### Tuning the minimum direct gap of LiCl (rock salt) by biaxial strain in the (001) plane

This section determines, by PBE+D3(BJ) calculations in GPAW, the biaxial strain in the (001) plane for which the minimum direct gap of LiCl (rock salt) is 6.80 eV, within 0.02 eV. Runs are restricted to the settings -2, -1, 0, +1 and +2 %.

The first run, at 0 %, gives 6.67 eV. The result falls short of the target, but one run does not indicate the direction of change. A second run at -2 % gives 6.79 eV. As this is within the tolerance of the target value, no further runs were made. The search required two runs.